## Volume per atom of MnIn2SnTe4 (I-42m) as a function of biaxial strain in the (001) plane

At what biaxial strain in the (001) plane is the volume per atom of MnIn2SnTe4 (I-42m) equal to 29.4 Å³, within 0.1 Å³? PBEsol calculations in VASP give the answer. Runs are possible only at the following settings: -1.6, -0.8, 0, +0.8 and +1.6 %.

The search starts at 0 %, with a result of 29.1 Å³.
The value so far is too low. Since stretching a crystal usually gives it more volume, the next setting is +0.8 %. It gives 29.4 Å³.
Close enough to the target. Search finished after two runs.